We are looking for a crystal among 10 films with (11-20) faces with an electron affinity of 2.69 eV, give or take 0.09 eV. Each candidate is calculated in turn with r2SCAN in VASP 6.6.1. We relaxed the structures with PBE first and then ran the calculations on them.

Here is the band gap of each candidate, taken from earlier calculations.

```
candidate	crystal structure	film	band gap (eV)
InN(11-20)	wurtzite	7.2 Å	0.7
La2WO6(11-20)	R-3	12.8 Å	3.3
SrSb2O6(11-20)	P-31m	8.0 Å	2.3
Al3SbAs2(11-20)	P3m1	8.3 Å	1.2
Cd2TeSe(11-20)	P3m1	4.5 Å	2.5
GeSn(11-20)	R-3m	6.6 Å, H-capped	1.0
PbSbAsO6(11-20)	P312	5.2 Å	3.2
ScTlS2(11-20)	P6_3/mmc	9.5 Å	1.8
AlGaInP3(11-20)	P3m1	8.0 Å	1.7
BaMgC2O6(11-20)	R-3m	10.2 Å	4.4
```

The choice is guided by a trend seen in earlier results for films with (11-20) faces: the ones with a larger band gap mostly have a smaller electron affinity. The first candidate, BaMgC2O6(11-20), gives 2.39 eV. That is too low. The next candidate, La2WO6(11-20), has a smaller band gap (3.3 eV) and gives 2.74 eV. The result falls inside the tolerance, so this crystal is the one we were after.